## Matching a wanted density within crystals of space group Cmmm

I looked for a crystal among 13 crystals of space group Cmmm whose density is 8.7 g/cm³ to within 0.2 g/cm³, computing one at a time with PBE in VASP 6.6.1.

Each candidate's mean atomic mass is known in advance:

<table>
<tr><th>candidate</th><th>mean atomic mass (u)</th></tr>
<tr><td>MgSc2V2Cd</td><td>55</td></tr>
<tr><td>Ta2MoSe8</td><td>99</td></tr>
<tr><td>Li7Ge2</td><td>22</td></tr>
<tr><td>TiTaN</td><td>81</td></tr>
<tr><td>Fe4Co3Ni</td><td>57</td></tr>
<tr><td>VCoO4</td><td>29</td></tr>
<tr><td>TaAl4W</td><td>79</td></tr>
<tr><td>Zr2NbSiO8</td><td>36</td></tr>
<tr><td>LiGaO2</td><td>27</td></tr>
<tr><td>Y3TaO7</td><td>51</td></tr>
<tr><td>NbSO</td><td>47</td></tr>
<tr><td>TaNbSi2</td><td>83</td></tr>
<tr><td>Mn2Hg2N</td><td>105</td></tr>
</table>

For crystals of space group Cmmm, previous calculations show mean atomic mass and density mostly rising together: a higher mean atomic mass, a higher density. The choice follows from that. I started with Fe4Co3Ni. Its density comes out as 8.3 g/cm³. Fell short. Next, TaAl4W, whose mean atomic mass is higher at 79 u, gives 8.2 g/cm³. TaAl4W breaks the rule of thumb and moves away from the target. The mean atomic mass isn't everything. As the value fell short of the target, TaNbSi2, whose mean atomic mass is higher at 83 u, was calculated next and gave 8.6 g/cm³. So this one matches 8.7 g/cm³, and the search ends here.